Among 14 crystals of space group Pmm2, we looked for a mean nearest-neighbour distance of 2.196 Å to within 0.020 Å, calculating one candidate at a time with PBE in GPAW 26.7.0. For each candidate, the mean atomic mass was known beforehand:

| candidate | mean atomic mass (u) |
|---|---|
| AlInSbP | 74 |
| Cd4TeS3 | 84 |
| BaTiH2S2 | 42 |
| NiPdSiGe | 66 |
| Cd4Te2SeS | 102 |
| ZrHfW2P4 | 95 |
| ZrCu6Mo | 71 |
| AlIn3Sb4 | 107 |
| GaNi6Bi | 79 |
| GaInBiAs | 117 |
| Si3Ge4Sn | 62 |
| Ti2V2CN3 | 31 |
| GeSn2Pb | 129 |
| ZrMoS2 | 63 |

For crystals of space group Pmm2, earlier results indicated that the mean nearest-neighbour distance is mostly larger where the mean atomic mass is higher. The choice was guided by this.

For GaNi6Bi, the first candidate, the result was 2.537 Å.

This was too high, so a crystal with a lower mean atomic mass came next: Ti2V2CN3, whose mean atomic mass is 31 u. It gave 2.074 Å.

Following a straight line through the last two points, we aimed for a mean atomic mass of about 44 u. The nearest remaining crystal, BaTiH2S2 at 42 u, gave 2.189 Å.

It was within the tolerance, so this crystal was the one sought and the search stopped.